**Searching crystals that contain chlorine for a chosen minimum direct gap**

Using PBEsol in VASP, we will calculate the minimum direct gap of 16 crystals that contain chlorine one by one until we find one at 5.70 eV, allowing a deviation of 0.20 eV. We already know the mean atomic mass of all candidates. It is listed below.

```
candidate           mean atomic mass (u)
Li6MgCl8 (Fm-3m)                    23.3
CsSrCl3 (Cmcm)                      65.4
LiAlCl4 (P-42c)                     29.3
NaAgBrCl (P3m1)                     61.6
Mg2BrCl3 (P-6m2)                    39.1
FeAsCl (Pmn2_1)                     55.4
Rb2InAgCl6 (Fm-3m)                  60.6
TlCl (CsCl type)                   119.9
SrClF (P4/nmm)                      47.4
BaBrClO6 (Cc)                       38.7
Au5PS4Cl2 (Cm)                     101.2
CuAgBrCl (P3m1)                     71.7
Tl2PtCl6 (Fm-3m)                    90.7
SrCl2 (Pnnm)                        52.8
Na4BrCl3 (Pm-3m)                    34.8
Cs2GeI3Cl3 (R3m)                    91.7
```

Earlier results for crystals that contain chlorine show that those with a higher mean atomic mass mostly have a smaller minimum direct gap. We can use this to guide the choice. We begin with BaBrClO6. Its calculated minimum direct gap is 4.16 eV. That falls short, so the next candidate is Li6MgCl8, with a lower mean atomic mass of 23.3 u. Its result is 6.05 eV. A straight line through the last two results puts the target at a mean atomic mass of about 26.2 u. Among the crystals left, LiAlCl4 comes nearest (29.3 u), and it gives 5.72 eV. This is the crystal we were looking for, so the search is finished.